We want the strain along [001] under uniaxial stress that brings the volume per atom of BN (zinc blende) to 6.01 Å³, allowing 0.01 Å³ either way. Calculations with PBEsol+D3 in SIESTA 5.4.2 settle this. We can only run the calculation at 0, +1.2, +2.4 and +3.6 %.

We start at 0 %, which gives 5.87 Å³. The value so far is too low. Since stretching a crystal usually gives it more volume, the next setting to try is +2.4 %, which gave 5.96 Å³.

Drawing a straight line through the last two results puts the target at about +3.7 %. We run at +3.6 %, the closest setting available, and get 6.01 Å³. That is within the tolerance, so the search stops here.